We have 14 crystals of space group Pm-3m. We want one whose Debye temperature is 871 K, give or take 30 K. The Debye temperature comes from HSE06 calculations in the unnamed code, one crystal after another.

Earlier calculations give the volume per atom of each candidate:

```
candidate  volume per atom (Å³)
Y3ZnN                      21.8
Y3GaO                      20.6
Y3MgN                      23.2
CdPb3S4                    25.1
CdPb3Se4                   27.9
TaV3C4                      9.4
TaNb3B4                    12.0
MgSc3O                     17.9
Ta3NbB4                    12.0
Al3InSe4                   21.4
ZrV3C4                      9.8
Lu3MgO                     21.1
La3InO                     26.2
NbV3C4                      9.4
```

Among crystals of space group Pm-3m, earlier results link volume per atom and Debye temperature: those with a larger volume per atom mostly have a lower Debye temperature. This helps us pick.

1. We calculate Y3MgN first. It gives 386 K.
2. The result is below the target. Next: a crystal with a smaller volume per atom, namely ZrV3C4 (9.8 Å³). Result: 899 K.

This crystal meets the target of 871 K. The search ends after two runs.